One of 14 crystals that contain germanium is to be identified whose formation energy comes to −0.818 eV/atom, within 0.090 eV/atom. The candidates are calculated in turn with PBE in ABINIT.

The mean nearest-neighbour distance of each candidate is known from earlier calculations and is listed in the following table.

```
candidate    structure  mean nearest-neighbour distance (Å)
GeSb2Te2Se2      I-4m2                                 2.90
Si5Ge             P3m1                                 2.37
ZrSi2GeO8           Pm                                 1.85
YGe2Pb2          P-3m1                                 2.90
ZnGeO3             R-3                                 1.92
Li4GeS3O        Cmc2_1                                 2.07
Ti2PdPtSiGe      P-4m2                                 2.56
SiGeO4            Pnc2                                 1.80
SrGeN2          P4/nmm                                 2.06
Ge2SnO6           C222                                 1.77
HfGeO4           P-4m2                                 1.95
GeO2             Fd-3m                                 1.73
Hf3GeO8          P-43m                                 1.97
Ti2SiGe           Pmmm                                 2.63
```

Among crystals that contain germanium, a larger mean nearest-neighbour distance has mostly gone with a higher formation energy in earlier results, and the choice is made accordingly.

The first calculation, for ZrSi2GeO8, yields a formation energy of −2.397 eV/atom. Being below the target, the result points to a crystal with a larger mean nearest-neighbour distance. For Ti2PdPtSiGe, with 2.56 Å, the calculation gives −0.769 eV/atom. Since this crystal matches the target of −0.818 eV/atom, the search concludes with it.